For SiGe2Sn (P3m1), the goal is a volume per atom of 23.506 Å³ within 0.090 Å³, and the pressure that gives it is sought through GFN1-xTB calculations in tblite 0.8.0. Only the settings 0, 1.5, 3 and 6 GPa were available for the runs.

With the setting at 1.5 GPa, the first result is 24.787 Å³.

The value so far is too high. Since pressure lowers the volume per atom, the next setting is 6 GPa, which gives 23.514 Å³. That result lies close enough to 23.506 Å³, so no further run is needed.